The question is which pressure brings the lattice parameter c of MgZnO2 (P3m1) to 5.02 Å, with a tolerance of 0.01 Å. It is answered with PBEsol+U calculations in Quantum ESPRESSO. No runs can be made at settings other than 0, 1.5, 3 and 6 GPa.

Starting at 0 GPa, the result is 5.12 Å. The next run uses 1.5 GPa and gives 5.10 Å. It was chosen because the value so far is too high and pressure usually shortens the lattice parameters.

A straight line through the last two runs reaches the target at about 7.5 GPa. The nearest available setting is 6 GPa, which gives 5.02 Å. The value falls inside the tolerance, which ends the search.

All runs are summarised below in order of execution.

| pressure (GPa) | c (Å) |
|---|---|
| 0 | 5.12 |
| 1.5 | 5.10 |
| 6 | 5.02 |